Among 11 crystals that contain aluminium, we look for one with an elastic constant C12 of 165.12 GPa, to within 5.00 GPa. Calculations use PBE in VASP 6.6.1, one candidate per run. Earlier calculations give the following values of volume per atom for the candidates:

```
candidate,structure,volume per atom (Å³)
AlRu2W,Heusler,14.3
Al3Ga2InSb6,P31m,31.1
ScAlN2,P4/mmm,10.2
Al3Ga2SbAs4,R3m,24.9
AlGaIn2N4,P3m1,13.6
TiAl2Ni,Heusler,14.2
RbAlGeO4,P6_3,16.6
NbAlO4,I4_1/a,9.9
AlNiAgPt,P4mm,14.5
Al2RhRu,P4/mmm,13.5
AlGa2In2P5,R3m,23.0
```

We choose candidates with one rule in mind: in earlier results for crystals that contain aluminium, those with a larger volume per atom mostly had a lower elastic constant C12.

First up is RbAlGeO4, which gives 30.18 GPa. That's too low, so next is a crystal with a smaller volume per atom: ScAlN2, at 10.2 Å³. It gives 50.79 GPa. The result is below the target, which points to a crystal with a smaller volume per atom. For NbAlO4, with a volume per atom of 9.9 Å³, the value obtained is 164.93 GPa. This is the crystal we were looking for, so the search ends here.